Which of these 12 crystals that contain cadmium comes to a maximum zone-centre phonon frequency without LO shift of 365 cm⁻¹, within 20 cm⁻¹? Each is calculated in turn with MACE-MPA-0 using MACE 0.3.16.

The table lists the bulk modulus of every candidate, taken from earlier calculations.

```
candidate	bulk modulus (GPa)
NaCdAgSiS4 (I-4)	45
Zn3CdTe2Se2 (Pm)	45
CdGeP2 (I-42d)	66
MgZnCd2Se4 (P222_1)	44
Zn2Cd3CuO6 (P3m1)	103
TiCdTeO2 (P4/mmm)	93
Cd2MoC2 (Imm2)	76
Zn6CdTe5Se2 (R3m)	45
Li2Mn3CdO8 (R-3m)	93
ZnCdSnO4 (Imma)	125
MgZn3Cd2O6 (Cm)	107
AlInCdO4 (Imma)	142
```

The choice of candidate follows a pattern seen earlier for crystals that contain cadmium. Where the bulk modulus is higher, the maximum zone-centre phonon frequency without LO shift is mostly higher as well.

For CdGeP2, calculated first, the result is 321 cm⁻¹.

Too low. The next candidate should have a higher bulk modulus, so we take TiCdTeO2 (93 GPa). Its result is 354 cm⁻¹.

That settles the search: this crystal is the one wanted.